### Search of crystals that contain phosphorus for a wanted band gap

Which of these 11 crystals that contain phosphorus has a band gap of 1.150 eV, give or take 0.050 eV? One candidate at a time, PBE calculations in Elk answer that. For the structures themselves, a prior relaxation with r2SCAN was used.

Already known for every crystal is the mean atomic mass, given in the table below.

```
candidate	structure	mean atomic mass (u)
SrSbP	P4/nmm	80
Al3BP4	P-43m	27
GaP	wurtzite	50
B2PN	P-4m2	17
CaCdPF	P4/nmm	51
AlP	wurtzite	29
BaCdPF	P4/nmm	75
TaNbP2	P4/mmm	84
In4As3P	I-42m	89
LaP	rock salt	85
BP	zinc blende	21
```

The choice is guided by a trend seen in earlier results for crystals that contain phosphorus: a higher mean atomic mass mostly goes with a smaller band gap. I began with LaP and got a band gap of 0.000 eV. That is too low, so a crystal with a lower mean atomic mass comes next: AlP, whose mean atomic mass is 29 u. It gives 1.946 eV. The last two results, joined by a straight line, reach the target at a mean atomic mass of about 52 u. So next is CaCdPF, with 51 u, giving 1.185 eV. Close enough: this is the crystal that was wanted.